The question is at which pressure the lattice parameter a of NaLaHf2O6 (P4/mmm) reaches 4.0804 Å, within 0.0030 Å. Calculations with MACE-MPA-0 in MACE 0.3.16 answer it. Calculations are available only at 0, 3, 6 and 9 GPa, so the answer must be chosen from these settings.

At 3 GPa, the starting point, the result is 4.0582 Å.

The value so far is too low. Since pressure usually shortens the lattice parameters, the next run uses 0 GPa, which gives 4.0824 Å.

The target of 4.0804 Å is thereby reached within the tolerance, after two runs in total.

By interpolation, a value of precisely 4.0804 Å is expected near 0.25 GPa.